### The strain along [100] under uniaxial stress at which AlIn3As4 (Cm) attains a prescribed uniaxial stress

The uniaxial stress of AlIn3As4 (Cm) is to be brought to 1.921 GPa, within 0.200 GPa, by choosing the strain along [100] under uniaxial stress. Calculations use PET-MAD-S 1.6+D3(BJ) in UPET. Only the settings -2, -1, +1 and +2 % are available for calculation.

The search starts at +1 %, which gives 0.857 GPa.

The last result was too low. The relevant physical fact is that more stretching needs more tensile stress. Accordingly, +2 % was chosen next. This run gave 1.782 GPa. The target is met within the tolerance. The search ends with this run.